# Screening crystals that contain chlorine for a target minimum direct gap

The aim here is to find which of 13 crystals that contain chlorine has a minimum direct gap of 2.62 eV within 0.20 eV, calculating the minimum direct gap with PBE in GPAW 26.7.0 for one candidate at a time.

Previous calculations supply the formation energy for all candidates, listed in the table that follows.

```
candidate          formation energy (eV/atom)
KAs4ClO6 (P6/mmm)                     -1.3084
Cs3RbCl4 (Cmmm)                       -1.9573
CsBa2PCl2 (P-6m2)                     -1.7194
Tl2HCl (P4/mbm)                       -0.2600
CuAg2TeS3Cl (Cm)                      -0.2002
Na5I2Cl3 (C2/m)                       -1.6347
SrMgCl4 (P4/mmm)                      -2.0202
Mg4PCl5 (P-62m)                       -1.5027
ZnGaS2Cl (P2/m)                       -0.5421
Cs2BrCl (C2/m)                        -1.9504
NaCl (rock salt)                      -1.8518
Bi4PClO4 (C2/m)                       -0.9043
K3BrCl2 (P-6m2)                       -1.9110
```

Since earlier results for crystals that contain chlorine mostly pair a higher formation energy with a smaller minimum direct gap, candidates were chosen with this in mind. The first calculation, for ZnGaS2Cl, gives a minimum direct gap of 1.00 eV. The value is too low, which points to a crystal with a lower formation energy, and Mg4PCl5, whose formation energy is -1.5027 eV/atom, yields 2.72 eV. The value is close enough to 2.62 eV to identify this crystal as the one sought, after two runs.